Our goal is a Young's modulus of 35 GPa, within 5 GPa, and the candidates are 10 crystals of three elements. Each is calculated separately with SevenNet-l3i5+D3(BJ) using SevenNet 0.13.0.

Each candidate's mean nearest-neighbour distance is available from earlier calculations, and the table that follows sets these values side by side.

| candidate | structure | mean nearest-neighbour distance (Å) |
|---|---|---|
| GaInN2 | P-4m2 | 2.0268 |
| Ga7InSe8 | Cm | 2.4724 |
| Zn3HgTe4 | P3m1 | 2.6677 |
| Sn4SeS7 | P3m1 | 2.5942 |
| SiSn3O8 | C2/m | 1.9087 |
| In4GeO8 | C2/m | 2.0202 |
| ZnSn5O6 | Pm | 2.1543 |
| YTaBr8 | P2 | 2.5570 |
| Y3AlO6 | R3 | 2.0390 |
| SrSnO2 | P2_1/c | 2.2203 |

The choice of candidates is guided by what earlier results show for crystals of three elements, namely that those with a larger mean nearest-neighbour distance mostly have a lower Young's modulus. The search begins with GaInN2, which yields 172 GPa. Because the last value is too high, the next candidate should have a larger mean nearest-neighbour distance. Ga7InSe8, at 2.4724 Å, is chosen and yields 37 GPa. With that, the search is over, since this crystal matches the target within the tolerance after two runs.